## Searching crystals of four elements for a target band gap

Among 13 crystals of four elements, we are looking for a band gap of 1.05 eV, within 0.10 eV, calculating one candidate after another with HSE03 in VASP 6.6.1. All geometries come from an earlier relaxation with PBEsol.

Below is the mean atomic mass for every candidate, known before the search starts.

| candidate | mean atomic mass (u) |
|---|---|
| MgZnPbS3 (P3m1) | 66 |
| MgSc4P4O (P-43m) | 34 |
| Li4ScNbN4 (P2/m) | 22 |
| Ba2ScTaO6 (P4/mmm) | 60 |
| GaIn2AsP2 (P3m1) | 73 |
| Cs4NbGaCl12 (R-3m) | 62 |
| CdHgSeS (R3m) | 106 |
| Al2Ga5SbAs6 (R3m) | 70 |
| ZrTiGe2O6 (Pmm2) | 38 |
| K3Mo2ClO7 (P6_3/mmc) | 35 |
| AlIn3SbAs3 (P3m1) | 90 |
| CsRbPdCl6 (F-43m) | 60 |
| KLiTa2O6 (Pmm2) | 50 |

In earlier results for crystals of four elements, those with a higher mean atomic mass have tended to show a smaller band gap, and we use that to choose the next candidate.

1. Starting with AlIn3SbAs3, we get a band gap of 0.00 eV.
2. The value is too low, so we went for Al2Ga5SbAs6, which has a lower mean atomic mass of 70 u. It gives 0.43 eV.
3. A linear estimate from the last two results points to a mean atomic mass near 41 u. The nearest remaining candidate is ZrTiGe2O6 (38 u), which gives 2.26 eV.
4. Too high. Going to a higher mean atomic mass, we tried CsRbPdCl6 (60 u) and got 2.24 eV.
5. That is too high, so we moved to a crystal with a higher mean atomic mass: MgZnPbS3, at 66 u. It gives 1.17 eV.

We are stopping the search at this point. Based on what we have computed and on the rule we followed, the wanted mean atomic mass lies somewhere between 66 u and 70 u. None of the candidates still untried sits in that interval. For the record, MgZnPbS3's value of 1.17 eV was the closest we got.